# Tuning the band gap of GaCuO2 (R-3m) by varying the share of Ga replaced by Sc

I wanted to know at which share of Ga replaced by Sc the band gap of GaCuO2 (R-3m) would come to 2.094 eV, within 0.050 eV. This was worked out with PBEsol calculations in VASP 6.6.1. Because runs were possible at 0, 33.3, 66.7 and 100 % only, the search was restricted to this set of settings.

The first setting tried was 33.3 %, and the result was 1.455 eV. The value was below the target. Since one run could not show the direction, a second run was made at 100 %, which gave 2.208 eV. With the target between the results at 33.3 % and 100 %, the next setting was 66.7 %, between those two. The run gave 2.075 eV. This result was close enough to the target of 2.094 eV, and the search was stopped after three runs.